This study identifies, by calculation, the biaxial strain in the (0001) plane required for the volume per atom of BaCd2P2 (P-3m1) to equal 26.8 Å³ within 0.1 Å³. All runs use PET-OMat-S as implemented in UPET. The search is restricted to the discrete settings -0.8, 0, +0.8 and +1.6 %.

At 0 %, the first run returns 26.2 Å³. The result to date is too low. It is established that stretching a crystal usually gives it more volume, so the search continues with +0.8 %, for which a value of 26.5 Å³ is obtained. A linear estimate based on the last two runs places the target near +1.60 %. The closest setting available is +1.6 %, which yields 26.8 Å³. This value meets the target within the tolerance, and no further calculations are required.